Task: find, among 11 crystals that contain oxygen, a crystal whose band gap is 4.7 eV (tolerance 0.2 eV). Method: BLYP, program: VASP, one candidate per run. From earlier calculations, the formation energy of every candidate is known. The values are:

```json
[
  {"candidate": "Sr2Ti2P2OF2", "structure": "I4/mmm", "formation energy (eV/atom)": -2.5055},
  {"candidate": "SiO2", "structure": "C222_1", "formation energy (eV/atom)": -2.8983},
  {"candidate": "AlGaO3", "structure": "Cc", "formation energy (eV/atom)": -2.5315},
  {"candidate": "Sr2Ti2Sb2OF2", "structure": "I4/mmm", "formation energy (eV/atom)": -2.3237},
  {"candidate": "ScAlO3", "structure": "Cc", "formation energy (eV/atom)": -3.4539},
  {"candidate": "SiO2", "structure": "P6_222", "formation energy (eV/atom)": -2.8825},
  {"candidate": "SiO2", "structure": "fluorite", "formation energy (eV/atom)": -1.4591},
  {"candidate": "AlInO3", "structure": "Cc", "formation energy (eV/atom)": -2.3825},
  {"candidate": "SiO2", "structure": "rutile", "formation energy (eV/atom)": -2.5701},
  {"candidate": "SiO2", "structure": "P3_221", "formation energy (eV/atom)": -2.8828},
  {"candidate": "YAlO3", "structure": "Cc", "formation energy (eV/atom)": -3.4813}
]
```

Among crystals that contain oxygen, a higher formation energy has mostly gone with a smaller band gap in earlier results. The search uses this as a guide. The first candidate is AlGaO3. Its band gap comes out at 3.0 eV. Too low, so a lower formation energy is chosen: SiO2 (C222_1), at -2.8983 eV/atom. Result: 5.4 eV. A line through the last two points meets the target at a formation energy of about -2.7913 eV/atom. SiO2 (P6_222), with -2.8825 eV/atom, lies closest and yields 5.5 eV. SiO2 (P6_222) breaks the rule of thumb: its result is further from the target. Other factors than the formation energy matter here. The search continues. To lower the result, SiO2 (rutile) is taken next, with a higher formation energy of -2.5701 eV/atom. It gives 4.8 eV. This crystal meets the target 4.7 eV within the tolerance, so it is the one sought. The search ends after four runs.